# Band gap among crystals that contain indium

The search looked for a band gap of 0.888 eV, within 0.100 eV, among 14 crystals that contain indium. Each candidate was calculated in turn in VASP at the HSE06 level. The calculations used structures previously relaxed with PBE. The following table gives the known mean atomic mass of each candidate.

```
candidate     structure  mean atomic mass (u)
GaIn2As2P         I-4m2                  80.0
In5AsP3N             Cm                  75.6
ScInN2             R-3m                  46.9
AgInTe2           P-4m2                 119.5
InP           rock salt                  72.9
Sc3InN4            C2/m                  38.2
Sc2In2CdHgC4      P-4m2                  68.1
Sc2Ga3InN6         P3m1                  41.5
LiMn2InTe4        I-42m                  92.8
Al2In3Sb2As3        R3m                  86.7
Sc5InN6            C2/m                  35.3
LuGa2InO6            Cm                  52.5
Y3Sc2InN6          P3m1                  46.3
In2SbP            P-4m2                  95.6
```

The choice of candidates followed earlier results for crystals that contain indium, in which a higher mean atomic mass mostly came with a smaller band gap. The search began with InP, which gave 0.000 eV. The value lay below the target, so LuGa2InO6, with a lower mean atomic mass (52.5 u), followed. It gave 3.491 eV. Drawing a straight line through the previous two results pointed to a mean atomic mass of about 67.7 u. Among those left, Sc2In2CdHgC4 (68.1 u) was closest. Its result was 0.876 eV. As this crystal met the target of 0.888 eV, it was taken as the result of the search.